The aim was to find the biaxial strain in the (100) plane that brings the mean nearest-neighbour distance of Mg5HgTe2Se3S (Cm) to 2.606 Å, within 0.002 Å. The calculations used PET-MAD-S 1.6 in UPET 0.3.1. Only the settings -2.4, -1.2, 0, +1.2 and +2.4 % can be computed.

At 0 %, the first calculation gave 2.598 Å.

So far the result is too low. It is known that stretching a crystal usually moves its atoms apart. The search therefore moves to +1.2 %. There the value is 2.605 Å.

This meets the tolerance. In total, the search required two runs.